### Matching a target band gap within a set of crystals that contain scandium

Which of 12 crystals that contain scandium has a band gap of 1.0 eV, within 0.2 eV? The band gap is calculated with r2SCAN+rVV10 in VASP for one candidate at a time.

The table below lists the formation energy of every candidate, taken from earlier calculations.

| candidate | structure | formation energy (eV/atom) |
|---|---|---|
| ScS | rock salt | -2.19 |
| YSc4InN6 | Cm | -1.84 |
| ScInSi2O7 | C2 | -3.06 |
| LaScAl2O6 | P-3m1 | -3.47 |
| ScAlInN3 | P3m1 | -1.18 |
| ScGa3GeTe7 | P3m1 | -0.42 |
| Y3Sc2Ga3N8 | Cm | -1.42 |
| ScHfSb | P4/nmm | -0.77 |
| SrSc2B2O7 | R32 | -3.21 |
| LiScRhSb | F-43m | -0.94 |
| ScBN2 | P-3m1 | -0.24 |
| ScB2N3 | Cmcm | -1.08 |

Guide for the choice: in earlier results on crystals that contain scandium, those with a higher formation energy mostly had a smaller band gap.

Starting with ScBN2, the calculation gives 0.0 eV.

That is too low. Next comes a crystal with a lower formation energy: LiScRhSb, at -0.94 eV/atom. It gives 1.0 eV.

This crystal matches the target of 1.0 eV. The search ends after two runs.